We search among 15 crystals that contain bismuth for one with a formation energy of -1.3055 eV/atom. A difference of 0.0700 eV/atom is allowed. Each candidate is calculated in turn with PBE in CP2K 2026.2.

Earlier calculations give the volume per atom of each candidate. The table below lists them.

| candidate | structure | volume per atom (Å³) |
|---|---|---|
| CuBiCl4 | Cmmm | 26.5 |
| AlGaBi4Sb6 | Pm | 33.4 |
| AgBiO2 | C2/c | 16.6 |
| K2AgBi | Cmcm | 37.7 |
| SnPbBiP | R3m | 35.3 |
| Ge4Bi3SbTe10 | Pm | 34.0 |
| Ga2InBiO6 | P-3m1 | 13.1 |
| Hg2Bi | cubic Laves | 27.5 |
| GaBi3Br3 | Pm-3m | 33.9 |
| SnBi2Se2S | Imm2 | 27.9 |
| SnBi2SeS2 | Immm | 26.9 |
| ScAlBi2 | R3m | 36.4 |
| Ca2NbBiO6 | P4/mmm | 15.4 |
| GaBiTeO2 | I4mm | 18.3 |
| AlBiTeO2 | I4mm | 19.8 |

The volume per atom helps us here. In earlier results for crystals that contain bismuth, crystals with a larger volume per atom mostly also had a higher formation energy.

We begin with Ca2NbBiO6 and obtain -2.0726 eV/atom.

The result is too low. A crystal with a larger volume per atom should help. We choose CuBiCl4, at 26.5 Å³, and get -0.7538 eV/atom.

Linear estimate puts the volume per atom at about 21.9 Å³, so AlBiTeO2 (19.8 Å³) is next. It gives -1.2884 eV/atom.

This crystal meets the target of -1.3055 eV/atom. The search ends after three runs.